At what share of Al replaced by In does AlSb (zinc blende) reach a lattice parameter a of 6.432 Å, to within 0.020 Å? Calculations with LDA in Quantum ESPRESSO can settle this. Only the following settings are available for the runs: 0, 25, 50, 75 and 100 %.

I started at 25 %, which gives 6.184 Å. Too low, but a single run doesn't show the trend. A second run at 0 % gives 6.103 Å. The change went the wrong way, so the next setting is 50 %, on the other side, giving 6.267 Å. Right direction, not far enough yet. The run at 100 % gives 6.445 Å. That is within the tolerance, so the search stops here.